Using PBEsol in the unnamed plane-wave code, the maximum zone-centre phonon frequency without LO shift is calculated for candidates from a set of 11 crystals of space group P-4m2, one after another, until one reaches 651 cm⁻¹ within 20 cm⁻¹. For each candidate, the mean nearest-neighbour distance has already been calculated. These values are given in the table that follows.

| candidate | mean nearest-neighbour distance (Å) |
|---|---|
| AlGa7P8 | 2.36 |
| ZrHfO4 | 2.07 |
| AlGa7N8 | 1.94 |
| Zn2SeS | 2.36 |
| AlBP2 | 2.11 |
| TaPt2Mo5 | 2.56 |
| Al3AgAs2Se2 | 2.46 |
| GaInN2 | 2.01 |
| TaAl2W5 | 2.56 |
| InCuSe2 | 2.45 |
| MgCdTe2 | 2.79 |

For crystals of space group P-4m2, earlier results show a general trend: where the mean nearest-neighbour distance is larger, the maximum zone-centre phonon frequency without LO shift is mostly lower. This trend guides the choice.

The search begins with Al3AgAs2Se2, and the calculation gives 392 cm⁻¹.

The value falls short of the target. The next choice is AlBP2, which has a smaller mean nearest-neighbour distance of 2.11 Å, and the calculation gives 666 cm⁻¹.

This is close enough to the target of 651 cm⁻¹, and the search among the crystals ends here.